For CoPtIrRuSi8 (Pmm2), the biaxial strain in the (001) plane is varied until the in-plane stress reaches 3.066 GPa, within 0.400 GPa. Each value comes from PET-OMat-S in UPET. Only the settings -2.4, -1.2, +1.2 and +2.4 % are available for runs.

A first run at -1.2 % yields -2.352 GPa. The value so far is too low. Since more stretching needs more tensile stress, the next setting is +2.4 %, which gives 2.850 GPa. That is close enough to the target of 3.066 GPa, and no further runs are needed.